# Finding the biaxial strain in the (0001) plane at which Al2AsP (P3m1) reaches a given mean nearest-neighbour distance

The mean nearest-neighbour distance of Al2AsP (P3m1) depends on the biaxial strain in the (0001) plane. We seek the setting that gives 2.3919 Å, within 0.0009 Å, using calculations with r2SCAN in the unnamed code. Runs may be carried out at -0.75, 0, +0.75 and +1.5 %, and at no other settings.

The first run, at 0 %, gives 2.3976 Å.

Because stretching a crystal usually moves its atoms apart, a result that is too high tells us on which side of the current setting to look. The next run uses −0.75 % and yields 2.3914 Å.

The result is within the tolerance, so the target of 2.3919 Å is met and no further runs are needed.